**Screening crystals of space group P3m1 that contain tellurium for a target band gap**

Here we search among crystals. There are 14 crystals of space group P3m1 that contain tellurium to choose from. We want a band gap of 2.935 eV (within 0.080 eV). Each calculation uses VASP 6.6.1 with PBE0 and covers one candidate. Before these calculations, each structure was relaxed with PBEsol.

To guide the choice, we use the mean atomic mass. It is known for all candidates, as listed below.

<table>
<tr><th>candidate</th><th>mean atomic mass (u)</th></tr>
<tr><td>Cd2HgTeS2</td><td>102.9</td></tr>
<tr><td>Zn4TeSeS2</td><td>66.5</td></tr>
<tr><td>Cd4TeSeS2</td><td>90.0</td></tr>
<tr><td>Zn2HgTeSe2</td><td>102.8</td></tr>
<tr><td>MgCdTeSe</td><td>85.8</td></tr>
<tr><td>Mg2TeS</td><td>52.1</td></tr>
<tr><td>Mg4TeSeS2</td><td>46.0</td></tr>
<tr><td>MgCdTe2</td><td>98.0</td></tr>
<tr><td>Cd2TeS</td><td>96.1</td></tr>
<tr><td>MgZn2TeSe2</td><td>73.4</td></tr>
<tr><td>CdHgTeS</td><td>118.2</td></tr>
<tr><td>Zn3HgTe2SeS</td><td>95.4</td></tr>
<tr><td>YCuTe2</td><td>101.9</td></tr>
<tr><td>Zn2CdTeSe2</td><td>88.1</td></tr>
</table>

Among crystals of space group P3m1 that contain tellurium, a higher mean atomic mass mostly goes with a smaller band gap. This guides our choice. The first candidate is Cd2TeS. Its band gap comes out at 1.567 eV. Since the value is too low, a crystal with a lower mean atomic mass is chosen next. This is Zn4TeSeS2, with 66.5 u, and it gives 1.998 eV. With the result below the target, the search moved to Mg4TeSeS2, whose mean atomic mass is lower at 46.0 u, and obtained 3.001 eV. We have found the crystal we were looking for. The search is over.